For Al6CuIr (P-6m2), I searched for the pressure that sets its lattice parameter a to 4.30 Å, within 0.01 Å, using PBE in Quantum ESPRESSO. I could only run the calculations at 0, 1.5, 3 and 6 GPa, so the answer has to come from those settings.

My first run, at 0 GPa, gives 4.34 Å.
So far the value was too high. It is well established that pressure usually shortens the lattice parameters, so the next setting to try was 1.5 GPa, and it gave 4.32 Å.
By a straight line through the last two points, the target should lie around 3.0 GPa. At 3 GPa, the nearest setting, the result is 4.30 Å.
That result lies within the tolerance, so three runs were all it took.